# Which biaxial strain in the (100) plane gives the wanted volume per atom for Al4Te2SeS (Pm)

The question was which biaxial strain in the (100) plane brings the volume per atom of Al4Te2SeS (Pm) to 29.376 Å³, give or take 0.020 Å³. I answered it with PBE runs in GPAW 26.7.0. The calculations can only be done at -0.5, 0, +0.5 and +1 %, so those are the values to pick from.

At 0 %, the result was 29.139 Å³. The value is too low. From physics, stretching a crystal usually gives it more volume. So the next run uses +0.5 %. The result is 29.255 Å³.

A linear estimate from the last two runs puts the target near +1.02 %. I used +1 %, the closest setting available. The result was 29.366 Å³. This lies within the tolerance of the target. The search took three runs.